Among 13 crystals that contain aluminium, one with a density of 3.3 g/cm³, within 0.1 g/cm³, is sought. Each candidate gets its own r2SCAN calculation in VASP 6.6.1.

The table gives the mean atomic mass of each candidate, known in advance.

| candidate | structure | mean atomic mass (u) |
|---|---|---|
| Al6AsPN4 | P3m1 | 26.98 |
| Al5GaAs6 | Cm | 54.51 |
| Al2Ru | I4/mmm | 51.68 |
| AlGaAg2Se4 | I-4 | 78.54 |
| AlGa2SbAs2 | I-4m2 | 73.01 |
| Al2InP3 | Imm2 | 43.62 |
| Al3In2B3N8 | Pm | 28.44 |
| Al4SbAs3 | Pmm2 | 56.81 |
| YSc2Al3N6 | Amm2 | 28.65 |
| AlInB2Sb4 | P-4m2 | 81.31 |
| Al4Sb3P | Cmmm | 63.02 |
| Al3Co2Ru | P4/mmm | 49.98 |
| AlPd3 | Cu3Au type | 86.56 |

In crystals that contain aluminium, mean atomic mass is a useful guide, since earlier results mostly pair a higher mean atomic mass with a higher density.

1. A first calculation for AlInB2Sb4 gives 5.4 g/cm³.
2. The value lies above the target. A lower mean atomic mass is called for, and Al4SbAs3, at 56.81 u, gives 3.9 g/cm³.
3. A linear estimate from the last two results points to a mean atomic mass near 47.01 u. The closest remaining candidate is Al3Co2Ru, at 49.98 u, which gives 6.9 g/cm³.
4. Al3Co2Ru breaks the rule of thumb: its result lies further from the target. The mean atomic mass does not settle everything, and the search continues. Since the value is too high, Al6AsPN4 is tried next for its lower mean atomic mass of 26.98 u. It gives 3.3 g/cm³.

The search ends here, with this crystal as the answer.